This search asks which of 14 crystals that contain strontium reaches a mean nearest-neighbour distance of 2.766 Å, within 0.030 Å. The mean nearest-neighbour distance is computed for a single candidate at each step, with PBEsol in the unnamed code.

We already have the mean atomic mass for all candidates, as listed below.

```
candidate           mean atomic mass (u)
SrHfO3 (R-3)                        62.8
Sr2MgPd2 (C2/c)                     82.5
SrZn2Ag (P4/mmm)                    81.6
SrCuGe3 (Fmm2)                      73.8
Sr2AlGaGe2 (Pmm2)                   69.5
SrCd2AsP (P4mm)                     83.7
Sr2Au2SeSF2 (P4mm)                  89.8
Sr2VInS6 (Pmm2)                     53.3
Sr2SiGeN4 (I-4)                     41.5
Sr2ZnMoO6 (I4/m)                    43.3
SrCa2La (P4/mmm)                    76.7
Sr4CoSbO8 (C2/m)                    47.1
BaSr2Ti3O9 (P-3m1)                  40.0
SrCuAs (P6_3/mmc)                   75.4
```

For crystals that contain strontium, earlier results suggest a simple guide: a higher mean atomic mass usually comes with a larger mean nearest-neighbour distance.

For Sr2SiGeN4, the first candidate, we obtain 1.981 Å.

Since the result is below the target, we pick a crystal with a higher mean atomic mass, namely Sr2AlGaGe2 (69.5 u). It gives 2.766 Å.

That matches the target of 2.766 Å, so this is the crystal we were looking for, found after two runs.